Here is a search problem. For Mn3PtN (R-3m), at which biaxial strain in the (10-10) plane does the maximum atomic spin moment come to 2.028 μB within 0.030 μB? The runs use LDA in SIESTA. A relaxation with PBEsol provided the crystal structures for these calculations. The available settings are limited to 0, +1, +2 and +3 %.

The first run, at 0 %, gives 1.603 μB. We began at one end of the range and got a value below the target. The search can only continue in one direction now. Trying +1 % gives 1.862 μB.

A straight line through the last two runs reaches the target at about +1.6 %. The nearest available setting is +2 %, and it gives 2.029 μB. This is within the tolerance, so the search ends here.